We look for the biaxial strain in the (001) plane at which Ni7Au (P4/mmm) has a density of 11.118 g/cm³. A difference of 0.020 g/cm³ is allowed. The runs use SevenNet-l3i5 in SevenNet. The available settings are -4.5, -3, -1.5 and 0 %. Runs at any other setting are not possible.

At -1.5 %, the first run gives 10.861 g/cm³. So far the result is too low. Because stretching a crystal usually lowers its density, the next setting is -4.5 %. It gives 11.126 g/cm³. The result lies within the tolerance of the target value. We stop.